Which of the crystals of four elements has the required shear modulus

Exercise: which of 12 crystals of four elements has a shear modulus of 71 GPa, within 5 GPa? The shear modulus is calculated one candidate at a time with PET-OMAD-S in UPET. The volume per atom of each candidate is known from earlier calculations and is listed below.

| candidate | volume per atom (Å³) |
|---|---|
| Sr3Zn6Sb2As4 (C2/m) | 23.3 |
| Ta3VC2N2 (P3m1) | 10.4 |
| ScGa4InN6 (Cm) | 12.5 |
| Ga6SbAs2P3 (C2) | 22.2 |
| NbNiRuSi2 (I-4m2) | 13.7 |
| TiNbSiGe (Pmmm) | 15.5 |
| Zr3TiNb2N6 (Pm) | 11.0 |
| Ca2MgC3N6 (C2/m) | 13.0 |
| GaB4P2N3 (R3m) | 9.2 |
| SrBiAsS6 (P312) | 25.2 |
| Cd2HgTe2Se (P3m1) | 32.3 |
| AlIn5As3P3 (Pm) | 25.9 |

The choice is guided by a trend seen in earlier results for crystals of four elements: a larger volume per atom mostly comes with a lower shear modulus. We begin with Cd2HgTe2Se and obtain 14 GPa. The result falls short of the target. We therefore choose Sr3Zn6Sb2As4, whose volume per atom is smaller (23.3 Å³), and obtain 27 GPa. This is too low, so a crystal with a smaller volume per atom is tried next: TiNbSiGe, whose volume per atom is 15.5 Å³. It gives 52 GPa. A straight line through the last two results puts the target at a volume per atom of about 9.6 Å³. Of the remaining candidates, GaB4P2N3 comes nearest (9.2 Å³). It gives 126 GPa. The line through the two most recent results reaches the target near a volume per atom of 13.9 Å³. We take NbNiRuSi2 (13.7 Å³) and obtain 70 GPa. Since this agrees with the target 71 GPa, the crystal sought has been found.